Finding a target shear modulus among crystals of space group Cm

It is to be determined which of 10 crystals of space group Cm reaches a shear modulus of 16.36 GPa, with a tolerance of 1.00 GPa. The calculations are run one candidate at a time in CP2K, with PBE.

From earlier calculations, the following values of mean nearest-neighbour distance are available for the candidates:

```
candidate	mean nearest-neighbour distance (Å)
SiSnPb	2.7275
CuAgGeS3	2.3151
Pb2SeS	2.9130
SiGe3Pb2	2.5478
CuAgGeTe3	2.6465
Ge5Pb3	2.6117
SiGe	2.4003
AlGaIn2Sb4	2.7468
Si3Ge3Sn2	2.4652
Si4Ge5Sn	2.4394
```

Among crystals of space group Cm, a larger mean nearest-neighbour distance has mostly been found together with a lower shear modulus in earlier results. The choice of the next candidate was guided by this. Si4Ge5Sn is calculated first, and its shear modulus comes out as 49.45 GPa. Since the value is too high, a larger mean nearest-neighbour distance is looked for. Pb2SeS (2.9130 Å) is chosen and gives 16.17 GPa. With this, the sought crystal is found, and no further candidates were calculated.